This search looks for the biaxial strain in the (010) plane that gives Cu2AuPd6Sn3 (Pmmm) a density of 10.943 g/cm³ ± 0.007 g/cm³. The runs are made with BEEF-vdW in VASP. Runs are possible only at -2.25, -1.5, -0.75 and 0 %.

The search begins at 0 %, which gives 10.893 g/cm³. So far the value is too low. It is known that stretching a crystal usually lowers its density. This points to -1.5 % as the next setting. The result is 10.988 g/cm³. A linear estimate from the last two runs puts the target at about -0.79 %. The closest setting on offer is -0.75 %. It gives 10.941 g/cm³. The result is close enough to the target. No further runs are needed.